Runs with HSE06 in VASP are used to find the biaxial strain in its plane at which MoTe2 (single layer) reaches an electron affinity of 3.637 eV. A deviation of up to 0.040 eV is accepted. The geometries used here were relaxed with PBE first. The settings available for runs are 0, +1.5, +3 and +6 %, and no others.

The search begins with a run at +3 %, which gives 4.064 eV. Too high so far. To find the direction, we try +1.5 %. The result is 3.868 eV. The last two runs, joined by a straight line, hit the target near -0.3 %. The closest available setting is 0 %, which gives 3.661 eV. The tolerance is met, so the search ends. It took three runs in total.